We search for the biaxial strain in the (001) plane that gives Sc5PN4 (I4/m) a mean nearest-neighbour distance of 2.223 Å within 0.002 Å. The mean nearest-neighbour distance is calculated with PET-MAD-S 1.6 in UPET 0.3.1. Only the settings 0, +0.75, +1.5 and +2.25 % are available for calculation.

A first calculation at +0.75 % gives 2.212 Å. The search has so far given a value that is too low. We used the fact that stretching a crystal usually moves its atoms apart to choose the next setting. That setting is +1.5 %. The result is 2.220 Å. A larger step in the same direction is needed. The run at +2.25 % gives 2.229 Å. Between +1.5 % and +2.25 % there is no further setting to try. The results for these two settings enclose the target of 2.223 Å. Neither is close enough to it. The best available choice is +1.5 %, which gives 2.220 Å. A linear estimate puts the target at about +1.75 %.